At what pressure does the lattice parameter a of ScTa2GaO8 (Imm2) reach 6.5672 Å within 0.0060 Å? Runs with PET-OMat-S in UPET settle this. Calculations are available only at 0, 2.5, 5, 7.5 and 10 GPa, so the answer must be chosen from these settings.

A first calculation at 0 GPa yields 6.6848 Å.

Because pressure usually shortens the lattice parameters, a value that is too high calls for a move to 5 GPa. That setting gives 6.6242 Å.

A straight line through the last two runs reaches the target near 9.7 GPa. The nearest available setting, 10 GPa, gives 6.5712 Å.

With this result inside the tolerance, the search stops.

A complete list of the runs, in the order they were made, appears in the table below.

| pressure (GPa) | a (Å) |
|---|---|
| 0 | 6.6848 |
| 5 | 6.6242 |
| 10 | 6.5712 |